The aim was to find the strain along [1-100] under uniaxial stress that brings the uniaxial stress of AlGaIn2O6 (R3) to −2.572 GPa, within 0.600 GPa. The calculations used MACE-MPA-0 in MACE. Only the settings -2.4, -1.2, +1.2 and +2.4 % can be computed.

We started at −2.4 % and obtained −5.953 GPa. So far the result is too low. It is known that more stretching needs more tensile stress. The search therefore moves to +1.2 %. There the value is 2.747 GPa. From the last two runs, a linear estimate puts the target at about −1.0 %. The run at the nearest setting, −1.2 %, yielded −2.903 GPa. This meets the tolerance. In total, the search required three runs.